Which of 12 crystals that contain gallium has an elastic constant C13 of 28.7 GPa, within 4.0 GPa? Elastic constant C13 is calculated for one candidate at a time with r2SCAN in the unnamed code. The volume per atom of each candidate is known from earlier calculations:

```
candidate,structure,volume per atom (Å³)
Ga2InAs2P,P3m1,23.75
AlGaAu2O4,R-3m,11.58
Ga4SbAs2P,P3m1,23.57
Ca2GaAgSe4,I-42m,29.98
Al4GaIr5,P4/mmm,13.50
ScAl2GaO6,R3,9.54
Ga6SbAs5,P3m1,23.73
Ga2AsP,P-4m2,21.46
GaIn3As2P2,R3m,25.68
GaBP2,R3m,15.84
ScGaN2,P4/mmm,10.52
ScGaIn2O6,P-6m2,12.16
```

For crystals that contain gallium, earlier results indicate that the elastic constant C13 is mostly lower where the volume per atom is larger. Candidates are selected accordingly. Candidate 1: GaBP2, result 47.7 GPa. The result exceeds the target. The next choice, Ga4SbAs2P, has a larger volume per atom of 23.57 Å³ and gives 27.2 GPa. Search complete: this crystal meets 28.7 GPa.